# The volume per atom of TiN (rock salt) as a function of the strain along [001] under uniaxial stress

The question is at which strain along [001] under uniaxial stress the volume per atom of TiN (rock salt) reaches 9.39 Å³, within 0.01 Å³. Calculations with PBEsol in Quantum ESPRESSO 7.5 provide the answer. Calculations are available only at -0.8, 0, +0.8 and +1.6 %, so the search is confined to these settings.

The search begins at 0 %, where the value is 9.29 Å³.

It is known that stretching a crystal usually gives it more volume. As the result so far was too low, the search continued with +1.6 %, yielding 9.39 Å³.

That result falls within the tolerance, which brought the search to an end.